**Finding the biaxial strain in the (110) plane at which BaO2 (I4/mmm) has the minimum direct gap we want**

Which biaxial strain in the (110) plane brings the minimum direct gap of BaO2 (I4/mmm) to 5.573 eV? We accept anything within 0.004 eV. To find out, we run GLLB-SC in GPAW 26.7.0. Before these calculations, the crystal structures had been relaxed. The method for that was PBE. The catch is that runs exist for -2, -1, 0, +1 and +2 % and for nothing in between.

We start at 0 %. The result is 5.561 eV. The result is too low. We need a second point to see the trend. At +2 % we get 5.627 eV.

The runs at 0 % and +2 % enclose the target. So +1 %, lying between them, comes next. It gives 5.582 eV. The target 5.573 eV lies between the results for 0 % and +1 %. These two are neighbours among the settings. Neither result is within the tolerance. The closest is +1 %, with 5.582 eV. A straight line between the two results reaches the target at about +0.6 %.